At which biaxial strain in the (001) plane does the volume per atom of K2HBrO (P2_1/m) come to 22.146 Å³, within 0.020 Å³? Calculations with PBEsol in Quantum ESPRESSO 7.5 answer this. The available settings are limited to -0.5, 0, +0.5 and +1 %, and no runs are possible between or beyond them.

The first run, at -0.5 %, gives 22.006 Å³.
The value so far is too low. Since stretching a crystal usually gives it more volume, the next run moves to +0.5 %, which gives 22.261 Å³.
A straight line through the last two runs reaches the target at about +0.05 %. The nearest available setting is 0 %, which gives 22.139 Å³.
This is within the tolerance, so the search ends here after three runs.